This section finds, by PET-OMAD-S calculations in UPET 0.3.1, the biaxial strain in the (100) plane at which the density of YScSi2O7 (C2) comes within 0.005 g/cm³ of 3.731 g/cm³. Calculations are available only at -0.8, 0, +0.8 and +1.6 %.

The search begins at 0 % with a result of 3.765 g/cm³.

The result is too high. The next setting, +0.8 %, was taken on the side indicated by the fact that stretching a crystal usually lowers its density. It gave 3.729 g/cm³. This is within the tolerance of the target, and the search ends.